# A survey of crystals of 5 elements in pursuit of a target band gap

Here, 10 crystals of 5 elements are candidates for a band gap of 2.7 eV, with a tolerance of 0.1 eV. Their band gaps are calculated singly with PBE, run in CP2K, until one fits. The crystal structures used here had previously been relaxed with PBEsol. The candidates are listed below together with their mean atomic mass, which is known beforehand.

| candidate | structure | mean atomic mass (u) |
|---|---|---|
| BaSrTiSnO6 | P4mm | 48.8 |
| KLaHfSnO6 | F-43m | 57.1 |
| SrMgHfTiO6 | Pmm2 | 43.4 |
| Zr2Hf4Ni3Pt3Ge6 | Pmm2 | 116.3 |
| CoNiIrRuSi8 | Pmm2 | 53.0 |
| HfTiNb4Mn2P4 | Pm | 69.3 |
| KY3TeSeS3 | P-6 | 67.6 |
| Ta3Nb2VAsP5 | Cm | 84.1 |
| BaMgHfTiO6 | F-43m | 48.4 |
| AlGaIn4Sb4As2 | Cm | 99.4 |

Previous results for crystals of 5 elements reveal that the mean atomic mass and the band gap tend to move in opposite directions, those with a higher mean atomic mass mostly having a smaller band gap. This helps to narrow the search.

Beginning with BaMgHfTiO6, the band gap is found to be 1.6 eV. The last result lies below the target, which points to a crystal with a lower mean atomic mass. SrMgHfTiO6, at 43.4 u, produces 2.7 eV. With this value close to 2.7 eV, the search has found its crystal after two runs.